Screening crystals of space group Cm for a crystal with a given shear modulus

Target: a shear modulus of 18 GPa, with a tolerance of 3 GPa. Candidates: 9 crystals of space group Cm. Each is calculated in turn with PET-MAD-S 1.6 in UPET.

We start from the mean nearest-neighbour distance of each candidate, known from earlier calculations:

\begin{tabular}{lr}
\hline
candidate & mean nearest-neighbour distance (Å) \\
\hline
Ge2Sn2Te3Se & 2.84 \\
TaNbP4 & 2.45 \\
Al3Ga2SbP4 & 2.40 \\
Si7Pb9 & 2.65 \\
GaInB2Sb4 & 2.42 \\
Na2Bi2TeS3 & 2.86 \\
Al6As3P2N & 2.24 \\
HfTiCN & 2.18 \\
AlGaIn2P4 & 2.41 \\
\hline
\end{tabular}

Among crystals of space group Cm, a larger mean nearest-neighbour distance has mostly gone with a lower shear modulus in earlier results, and this guides which candidate we try.

For Al3Ga2SbP4, the first crystal calculated, the shear modulus is 42 GPa. The value is above the target. A larger mean nearest-neighbour distance is therefore sought, and TaNbP4 (2.45 Å) is calculated next, giving 92 GPa. The result for TaNbP4 moved away from the target, against the rule of thumb, so the mean nearest-neighbour distance is not all that counts. The search goes on. To bring the value down, we pick Ge2Sn2Te3Se, whose mean nearest-neighbour distance of 2.84 Å is larger. This yields 18 GPa. This is the crystal we were looking for, so the search ends here.